A step-by-step screen of crystals of space group Pmn2_1 for a wanted density of states near the Fermi level

Our question is which of 11 crystals of space group Pmn2_1 has a density of states near the Fermi level of 0.61 states/eV per atom, allowing a tolerance of 0.01 states/eV per atom. We calculate the density of states near the Fermi level with PBE in FLEUR MaX-R8.1, one candidate after another. The structures used here were not relaxed with the same method but had been relaxed beforehand with PBEsol. The table below gives the mean atomic mass of each candidate, a value we already know before the search begins.

```
candidate  mean atomic mass (u)
CoPtSiGe                     89
Zr2SiAs                      71
NiPdSn2                     101
ZrRuSi2                      62
PdPtGe2                     112
ZrNiSi2                      52
FeCoB2                       34
HfTiSi2                      71
CuAgPdSn                     99
NiPdGe2                      78
NiPdSi2                      55
```

Earlier results for crystals of space group Pmn2_1 show that those with a higher mean atomic mass mostly have a lower density of states near the Fermi level, and we can use this to guide our choice.

To get started, we calculate NiPdGe2 and obtain 0.26 states/eV per atom. Since the result is too low, the next candidate should have a lower mean atomic mass. FeCoB2, at 34 u, gives 0.61 states/eV per atom. With this result we have found the crystal we were after, and no further calculations are needed. In total, the search for 0.61 states/eV per atom took two runs.